# A target maximum zone-centre phonon frequency without LO shift among crystals of space group P-4m2

Aim: among 9 crystals of space group P-4m2, find one with a maximum zone-centre phonon frequency without LO shift of 507.00 cm⁻¹, within 20.00 cm⁻¹. Candidates are calculated one by one with r2SCAN in VASP 6.6.1. The bulk modulus of every candidate is known from earlier calculations and listed below.

\begin{tabular}{lr}
\hline
candidate & bulk modulus (GPa) \\
\hline
SiGe2Sn & 68 \\
SiGe2Pb & 58 \\
B2SbAs & 119 \\
In4Sb3P & 48 \\
GaBN2 & 268 \\
In3CuP2Te2 & 58 \\
GaTlSb2 & 43 \\
Si3Ge & 92 \\
Si7Ge & 95 \\
\hline
\end{tabular}

Earlier results for crystals of space group P-4m2 show that a higher bulk modulus mostly goes with a higher maximum zone-centre phonon frequency without LO shift, which guides the choice.

1. In3CuP2Te2 comes first. Its maximum zone-centre phonon frequency without LO shift is 309.89 cm⁻¹.
2. Since the result falls short of the target, the next candidate is chosen with a higher bulk modulus. This is Si7Ge, with a bulk modulus of 95 GPa, and its calculation yields 509.32 cm⁻¹.

That matches the target of 507.00 cm⁻¹, so this is the crystal sought, found after two runs.